To identify which of 14 crystals of space group I4/mmm has a density of 4.339 g/cm³ within 0.200 g/cm³, we calculate the candidates one at a time with PBEsol in VASP 6.6.1.

Each candidate's mean atomic mass, known in advance, appears in the table below.

```
candidate,mean atomic mass (u)
La2MnO4,56.7
BaMn2Bi2,133.0
KRh2P2,61.4
Sr3Sn2O7,51.0
Sr5CaBi2N2,92.4
InCd2PO2,67.1
TiMo2,79.9
Mg6ZnO7,23.1
Tl2BC2,88.7
LaRh2Si2,80.2
Cd,112.4
YNbSi4,49.0
CaLi2,18.0
Hf2Mo3N5,71.5
```

Among crystals of space group I4/mmm, a higher mean atomic mass mostly goes with a higher density in earlier results. We use this trend to choose the next candidate.

The first candidate, Sr3Sn2O7, gives 5.961 g/cm³. Since the result is too high, the next candidate has a lower mean atomic mass. For Mg6ZnO7 (23.1 u), we obtain 4.080 g/cm³. To bring the value up, we select YNbSi4, whose mean atomic mass of 49.0 u is higher, and obtain 4.451 g/cm³. This crystal meets the requirement, and no further candidates need checking.